The task is to identify which of 11 crystals of three elements reaches an electronic permittivity of 2.76 within 0.10. Calculations with PBEsol in Quantum ESPRESSO treat one candidate at a time. Earlier calculations give the band gap of each candidate, listed in the following table.

| candidate | structure | band gap (eV) |
|---|---|---|
| Cs2PbO3 | Cmc2_1 | 1.6 |
| NaLi3I4 | Pm-3m | 4.0 |
| KNaS | Pnma | 2.6 |
| Ga2HgS4 | I-4 | 1.6 |
| HfTiO4 | Cmmm | 2.2 |
| LaScO3 | P6_3/mmc | 3.3 |
| TlBiCl4 | Cmmm | 1.5 |
| Si2CO6 | C2 | 6.2 |
| MgZnO2 | I-42d | 2.0 |
| NaNbO3 | Amm2 | 2.0 |
| Li4I3Cl | Pm-3m | 4.1 |

For crystals of three elements, earlier results indicate that the band gap and the electronic permittivity mostly move in opposite directions: a larger band gap tends to accompany a smaller value of electronic permittivity. The choice of candidates follows this.

Starting with Li4I3Cl, the electronic permittivity is found to be 3.98.

This result is too high, so the next candidate has a larger band gap: Si2CO6, with 6.2 eV. It gives 2.80.

The target of 2.76 is met by Si2CO6 at 2.80. In total, two runs were needed.